**Tuning the lattice parameter a of SrCoSO (Pmmm) by pressure**

At which pressure does the lattice parameter a of SrCoSO (Pmmm) come to 3.879 Å, within 0.001 Å? We answer this with calculations using PBE in VASP. The setup permits runs at 0, 2, 4 and 6 GPa. No intermediate or further settings enter the calculation.

We begin with a run at 2 GPa. It gives 3.887 Å.

This is too high, and one run does not show which way to go, so we make a second run at 4 GPa. It gives 3.896 Å.

The last two runs define a line that meets the target at roughly 0.2 GPa. We take the nearest setting, 0 GPa, and get 3.879 Å.

With this result inside the tolerance around the target of 3.879 Å, the search concludes after three runs.